The goal is an ionisation energy of 5.702 eV, within 0.070 eV, and the candidates are 9 films that contain sulfur. Calculations with HSE06@PBE in GPAW 26.7.0 are done for one candidate at a time. The structures used here come from an earlier relaxation with r2SCAN.

Previous calculations provide the band gap for all candidates, summarised here.

```
candidate,crystal structure,film,band gap (eV)
CaSO4(100),Cmcm,7.0 Å,7.470
PbS(001),rock salt,5.9 Å,2.300
Mg4Se3S(11-20),P-6m2,4.5 Å,3.485
MgHg2S3(11-20),P3m1,8.2 Å,2.221
ZnS(10-10),P6_3mc,4.4 Å,1.797
BaNa2S2(11-20),P-3m1,9.1 Å,3.363
CdHgS2(110),Pmn2_1,14.6 Å,1.695
KCSN(010),Pbcm,6.6 Å,5.452
PbSnS2(010),Amm2,8.1 Å,1.721
```

Since earlier results for films that contain sulfur mostly pair a larger band gap with a higher ionisation energy, the band gap of each candidate serves as a guide to its ionisation energy. We start with PbSnS2(010), which gives 5.571 eV. That is too low. A candidate with a larger band gap is needed, so ZnS(10-10) (1.797 eV) comes next and gives 5.668 eV. This is the crystal the search was looking for.